Screening films that contain sulfur for a target ionisation energy

Suppose an ionisation energy of 6.12 eV is required, within 0.06 eV. Which of 9 films that contain sulfur provides it? We calculate candidates one at a time, using GPAW with PBE.

Before starting, we collect the band gap of each candidate from earlier calculations in a table.

\begin{tabular}{lrrr}
\hline
candidate & crystal structure & film & band gap (eV) \\
\hline
Bi2SO2(101) & I4/mmm & 3.7 Å & 1.798 \\
K2S3(100) & Cmc2\_1 & 3.7 Å & 1.764 \\
CdZnS2(11-20) & P3m1 & 6.0 Å & 2.237 \\
ZnHgTeS(11-20) & R3m & 4.3 Å & 1.678 \\
Cd4Se3S(010) & Cm & 8.7 Å & 1.575 \\
Cs2Rb2Se3S3(010) & Cm & 11.9 Å & 1.086 \\
ScAgS2(11-20) & R3m & 3.8 Å & 1.986 \\
Cu2GeS3(010) & Cc & 17.0 Å & 0.296 \\
SnPb2SeS2(010) & Cm & 4.3 Å & 1.429 \\
\hline
\end{tabular}

For films that contain sulfur, a larger band gap mostly goes with a higher ionisation energy, as earlier results show. We use this to choose. We begin with ScAgS2(11-20) and obtain 5.86 eV. As the value falls short of the target, the next candidate should have a larger band gap. This is CdZnS2(11-20), at 2.237 eV, which gives 6.15 eV. This is the crystal we were looking for, so the search ends.